# Finding the thickness of a film with (10-10) faces that gives InP (wurtzite) a set surface energy

At which thickness of a film with (10-10) faces would the surface energy of InP (wurtzite) come to 0.410 J/m², within 0.006 J/m²? We answered this with PBE runs in GPAW. The available runs covered 3.6, 7.3, 10.9 and 14.6 Å and no other settings.

The first run, at 7.3 Å, gave 0.500 J/m². As the value was too high and the direction unclear, we made a second run at 3.6 Å. The result was 0.408 J/m². That result lay close enough to the target of 0.410 J/m², so no further runs were made.